Our task is to locate the share of Ti replaced by Ta that brings the mean nearest-neighbour distance of TiB2 (P6/mmm) to 2.00 Å, within 0.01 Å, by means of PBEsol calculations in VASP. Runs may be carried out at 0, 33.3, 66.7 and 100 %, and at no other settings.

We begin at 33.3 %, which yields 1.96 Å. Because the value is too low and its dependence on the setting is not yet known, a second run follows at 0 %. It gives 1.95 Å.

Since the last step went the wrong way, we reverse direction and try 66.7 %. This gives 1.97 Å. The change was in the right sense but too small. The next run is therefore made further on, at 100 %, and gives 2.00 Å. This agrees with the target within the tolerance, and the search concludes.